## Searching films with (11-20) faces that contain oxygen for a target band gap

Which of 13 films with (11-20) faces that contain oxygen has a band gap of 1.0 eV, within 0.2 eV? We calculated the band gap with r2SCAN in VASP 6.6.1, one candidate at a time. We list below the mean nearest-neighbour distance of each candidate. The values come from earlier calculations.

| candidate | crystal structure | film | mean nearest-neighbour distance (Å) |
|---|---|---|---|
| GaAgO2(11-20) | R-3m | 7.5 Å | 1.953 |
| ScInO3(11-20) | P3m1 | 6.7 Å | 2.049 |
| LaCuO2(11-20) | R-3m | 5.7 Å | 1.921 |
| CdO(11-20) | wurtzite | 3.6 Å | 2.214 |
| NbVCO(11-20) | R3m | 6.1 Å | 1.981 |
| La2SO2(11-20) | P-3m1 | 4.0 Å | 2.345 |
| Ag2O(11-20) | CdI2 type | 6.2 Å | 2.234 |
| YAlO3(11-20) | R-3c | 10.5 Å | 1.932 |
| NaSbO3(11-20) | R-3 | 5.3 Å | 1.987 |
| CsClO3(11-20) | R3m | 12.7 Å | 1.824 |
| NaCNO(11-20) | R3m | 6.9 Å | 1.481 |
| Cs2O(11-20) | R-3m | 10.3 Å | 2.710 |
| GaSiO3(11-20) | P-31m | 7.0 Å | 1.748 |

For films with (11-20) faces that contain oxygen, earlier results show that the band gap is mostly smaller where the mean nearest-neighbour distance is larger. The search made use of this.

We began with NbVCO(11-20), which gives 0.0 eV. To raise the result, we chose CsClO3(11-20), whose mean nearest-neighbour distance is smaller (1.824 Å). This gives 5.8 eV. A linear estimate places the target near a mean nearest-neighbour distance of 1.954 Å. The closest remaining candidate is GaAgO2(11-20), with 1.953 Å, which gives 1.1 eV. This is the crystal that was sought.